## Which of the crystals that contain lead has the wanted minimum direct gap

There are 13 crystals that contain lead to choose from. We want one with a minimum direct gap of 0.76 eV, give or take 0.09 eV. We calculate one candidate at a time with revPBE in FLEUR MaX-R8.1. The structures used here come from an earlier relaxation with PBEsol. Below is the known mean atomic mass for each candidate.

| candidate | structure | mean atomic mass (u) |
|---|---|---|
| PbTe | P6_3/mmc | 167 |
| PbSe | rock salt | 143 |
| CdPbO2 | P2_1/m | 88 |
| Cd2SnPb2S5 | R3m | 92 |
| PbSb2O6 | P-31m | 61 |
| TiSnPb2O6 | P4/mmm | 68 |
| Pb2SeS | R-3m | 131 |
| MgFePbH6 | F-43m | 33 |
| PbTiO3 | P4mm | 61 |
| BaSrZrPbO6 | F-43m | 62 |
| PbZrO3 | cubic perovskite | 69 |
| BaTiPbO4 | I4mm | 65 |
| HfPbO3 | cubic perovskite | 87 |

I used a trend from earlier results for crystals that contain lead. In these, a higher mean atomic mass mostly comes with a smaller minimum direct gap.

For PbSe, the first candidate, we get 0.32 eV. The value is too low, so the next crystal needs a lower mean atomic mass. We try Pb2SeS (131 u) and get 0.34 eV. The result is below the target. The next candidate should have a lower mean atomic mass. We choose Cd2SnPb2S5, at 92 u. It gives 0.70 eV. The value is close enough to 0.76 eV. This crystal is the answer.